## Finding a crystal with a set mean nearest-neighbour distance among crystals of space group R3m

To find which of 12 crystals of space group R3m reaches a mean nearest-neighbour distance of 2.048 Å within 0.030 Å, we ran rev-vdW-DF2 calculations in VASP, one candidate at a time. The table below gives the known mean atomic mass of each candidate.

```
candidate    mean atomic mass (u)
PbAs2Te2S2                  96.62
Ge4SnTe4S                   95.17
YbGeAsCl                    89.01
HgTe2C                     116.95
GeSnSb2S5                   66.13
Pt2Si3Sn2C3                 74.79
NiBrF                       52.53
SiGe6C3                     49.99
NbGeSnC                     74.06
PdPtS2                      91.41
Cd4SnTe4S                  111.08
TaSi4SnC4                   46.00
```

Among crystals of space group R3m, a higher mean atomic mass had mostly gone with a larger mean nearest-neighbour distance in earlier results, and we chose candidates accordingly.

1. First calculated was PbAs2Te2S2, with a mean nearest-neighbour distance of 2.837 Å.
2. This was too high, so a crystal with a lower mean atomic mass came next: TaSi4SnC4, whose mean atomic mass is 46.00 u. It gave 1.997 Å.
3. A straight line through the last two results put the target at a mean atomic mass of about 49.07 u. The nearest remaining candidate was SiGe6C3 (49.99 u), which gave 2.067 Å.

That matched the target of 2.048 Å, and no further crystals were checked.